Picking out one of the crystals that contain cadmium by its minimum direct gap

Out of 11 crystals that contain cadmium, which one has a minimum direct gap of 3.296 eV, within 0.070 eV? We calculate minimum direct gap one candidate at a time with LDA in SIESTA 5.4.2. Let's start from what we have: the formation energy of every candidate, known from earlier calculations.

\begin{tabular}{lrr}
\hline
candidate & structure & formation energy (eV/atom) \\
\hline
Be2Cd4Te3Se3 & P3m1 & -0.2759 \\
BeCd2HgTe4 & Pmm2 & -0.1931 \\
MgCdSeS & P3m1 & -0.9936 \\
Zn3Cd3Te5S & Cm & -0.3170 \\
Cd5HgTe6 & P3m1 & -0.1993 \\
Cd6Se5S & P3m1 & -0.5077 \\
Mg2ZnCdO4 & R-3m & -2.4322 \\
MgCdTeSe & Pmm2 & -0.7203 \\
MgZn2CdO4 & R3m & -1.8975 \\
Cd5Hg3SeS7 & P3m1 & -0.5512 \\
HfCdO3 & R-3 & -3.0048 \\
\hline
\end{tabular}

Looking at earlier results for crystals that contain cadmium, we see that a higher formation energy usually comes with a smaller minimum direct gap. That tells us where to look.

Starting with MgCdTeSe, the result is 1.265 eV.

Too low. Next is HfCdO3, whose formation energy is lower at -3.0048 eV/atom, and it gives 3.296 eV.

So this is the crystal we were looking for.